This search covers 12 crystals that contain sodium. The goal is an elastic constant C33 of 338 GPa within 10 GPa, and candidates are calculated one after another using PBEsol in the unnamed plane-wave code. Previous calculations provide the formation energy for every candidate:

```
candidate   structure  formation energy (eV/atom)
NaMg2AlTe4      I-42m                       −0.71
NaZr2BiO6          R3                       −2.65
K3NaS2O8        P-3m1                       −1.95
NaSbTe2          P3m1                       −0.27
NaGaSnS4          I-4                       −0.71
NaLaZr2O6      P4/mmm                       −3.21
NaIn2        P6_3/mmc                       −0.13
Na2Ag2TeSe     P4/nmm                       −0.55
Na2BeSnS4         I-4                       −0.90
BaNaNb2O6      P4/mmm                       −2.78
NaZnP          P6_3mc                       −0.36
NaBiO3           R-3c                       −1.15
```

Earlier results for crystals that contain sodium show that those with a higher formation energy mostly have a lower elastic constant C33. We use this to guide the choice of the next candidate.

First up is NaGaSnS4, with a calculated elastic constant C33 of 22 GPa. Since the value is too low, the next choice is NaLaZr2O6, whose formation energy of −3.21 eV/atom is lower. It yields 340 GPa. This is close enough to the target, and the search among the candidates ends here after two runs.